For Ba2SrIrO6 (Fm-3m), the strain along [001] under uniaxial stress required to bring the density to 7.112 g/cm³, within 0.006 g/cm³, was established by a series of PBEsol calculations with VASP. Only the settings -3, -2, -1 and 0 % could be sampled in the calculations.

At 0 %, a value of 6.992 g/cm³ was obtained. The value obtained so far was too low. Since stretching a crystal usually lowers its density, the search moved to −2 %, which gave 7.060 g/cm³. A linear estimate from the previous two runs suggests −3.5 %. Accordingly, −3 % was chosen as the nearest available setting, yielding 7.108 g/cm³. This result agrees with the target within the tolerance, so that no further runs were required.